# Looking for the biaxial strain in the (001) plane that gives Be2GeSnAs4 (I-4) the wanted minimum direct gap

At which biaxial strain in the (001) plane does the minimum direct gap of Be2GeSnAs4 (I-4) come to 1.222 eV, give or take 0.003 eV? We answer this with r2SCAN runs in the unnamed code. The available settings are limited to -1, 0, +1 and +2 %, and the answer must be sought among these.

First run at 0 %: 1.227 eV. Too high so far. To see which direction helps, a second run at -1 %: 1.230 eV. Drawing a straight line through the last two points puts the target near +1.7 %. So next is +2 %: 1.114 eV.

With the target between 0 % and +2 %, the next run is at +1 %. It gives 1.220 eV. That is within the tolerance, so the search stops here after four runs. By interpolation between runs, 1.222 eV exactly would sit at about +0.71 %.

To keep track, the runs just described are listed here in the order they were made.

| strain (%) | minimum direct gap (eV) |
|---|---|
| 0 | 1.227 |
| -1 | 1.230 |
| 2 | 1.114 |
| 1 | 1.220 |